Identifying a crystal with the required band gap among crystals of space group R-3m that contain sulfur

This section describes a search among 10 crystals of space group R-3m that contain sulfur for one whose band gap equals 1.75 eV, within 0.08 eV. Each candidate is calculated individually with LDA (VWN) in FLEUR MaX-R8.1. The geometries were taken from an earlier relaxation carried out with PBEsol.

Each candidate is listed below together with its mean atomic mass, which is already known.

| candidate | mean atomic mass (u) |
|---|---|
| NaInS2 | 50.5 |
| NaLaS2 | 56.5 |
| RbBiS2 | 89.6 |
| Pb2SeS | 131.4 |
| Cd2SeS | 84.0 |
| Pd3Bi2S2 | 114.5 |
| Mg6ZnS7 | 31.1 |
| RbYS2 | 59.6 |
| Co3PtSnS2 | 79.2 |
| Ni3Pb2S2 | 93.5 |

The selection of candidates is guided by earlier results for crystals of space group R-3m that contain sulfur, in which a higher mean atomic mass mostly goes with a smaller band gap.

Co3PtSnS2 is taken as the first candidate. The calculated band gap is 0.00 eV. As the result is too low, a candidate with a lower mean atomic mass is taken next. For Mg6ZnS7 (31.1 u), the calculation gives 1.71 eV. With this result the search is complete after two runs. The crystal matches 1.75 eV within the tolerance.